## Crystals of four elements: search for a given longitudinal speed of sound

The question was which of 12 crystals of four elements has a longitudinal speed of sound of 6.01 km/s, within 0.20 km/s. We calculated the longitudinal speed of sound for one candidate at a time with PBEsol in the unnamed code.

We used the known mean atomic mass of the candidates, listed here.

```
candidate    structure  mean atomic mass (u)
Al2Ga4P3N3        P3m1                  39.0
SrMg2InGe         I4mm                  64.7
Sc2Zn4FeGe2     I4/mmm                  61.4
In3SbAsP          Imm2                  95.4
Zr3NbC2N2         R-3m                  52.3
NbAlCoCu          P4mm                  60.6
HfMo2SiC4         P3m1                  55.8
YAlCO           P6_3mc                  36.0
ZnCd2HgSe4          Cm                 100.8
Sc4PdPt3Sb4      P-43m                 113.2
YAl2GaN4            Pm                  33.6
MgCdSi2As4         I-4                  61.6
```

We used a trend from earlier results for crystals of four elements: those with a higher mean atomic mass mostly have a lower longitudinal speed of sound.

First calculated was YAl2GaN4, with a longitudinal speed of sound of 7.44 km/s.

Too high. The next candidate, HfMo2SiC4, had a higher mean atomic mass of 55.8 u and came out at 6.11 km/s.

The result was within the tolerance, and the search ended with this crystal.